# Finding the pressure at which Na2Bi2SO3 (Imm2) reached the volume per atom we wanted

We wanted to find the pressure at which Na2Bi2SO3 (Imm2) had a volume per atom of 18.7 Å³, give or take 0.1 Å³. For that we ran MACE-MPA-0 in MACE. Only the settings 0, 1, 2 and 4 GPa are admissible for the calculations.

Our first try was at 0 GPa, which came out at 20.1 Å³. At this point the value was too high. We knew that pressure lowers the volume per atom, so we moved to 1 GPa, which gave 19.7 Å³. A straight line through the last two runs reached the target at about 3.5 GPa. The nearest setting available was 4 GPa, and it gave 18.7 Å³. That landed within the tolerance, which ended the search.